**Which of the crystals that contain sulfur has the effective hole mass we want?**

The question is which of 13 crystals that contain sulfur has an effective hole mass of 1.506 mₑ, to within 0.050 mₑ. To answer it, we calculate the effective hole mass candidate by candidate, using r2SCAN+D4 in VASP. From earlier calculations we already know the band gap of each candidate. Here they are:

| candidate | band gap (eV) |
|---|---|
| Hg3Bi2S2Cl8 (C2/m) | 3.371 |
| In2SeS (P-6m2) | 1.006 |
| GaInS2 (P6_3mc) | 1.489 |
| In4TeSeS2 (P3m1) | 0.664 |
| Sb2S3 (R-3m) | 0.584 |
| InBiS3 (R3m) | 1.513 |
| La2Te2S (R-3m) | 1.374 |
| Bi4Se3SCl4 (Pm) | 2.022 |
| Ga2SeS (P6_3mc) | 1.696 |
| Bi2SeSCl2 (Pmc2_1) | 2.128 |
| Ga2SeS (R3m) | 1.705 |
| Sb2TeSeS (Pm) | 0.626 |
| Si2Te3S (Cm) | 0.965 |

For crystals that contain sulfur, a larger band gap mostly goes with a larger effective hole mass, as earlier results show. That helps us decide which candidate to try.

1. We start with Hg3Bi2S2Cl8. Its effective hole mass comes out as 1.598 mₑ.
2. We are above the target, which points to a smaller band gap. The next candidate is Bi2SeSCl2, with a band gap of 2.128 eV, and it gives 1.586 mₑ.
3. To bring the value down, we go to a crystal with a smaller band gap: Bi4Se3SCl4, at 2.022 eV. This gives 1.493 mₑ.

That is the crystal we wanted. The search ends here.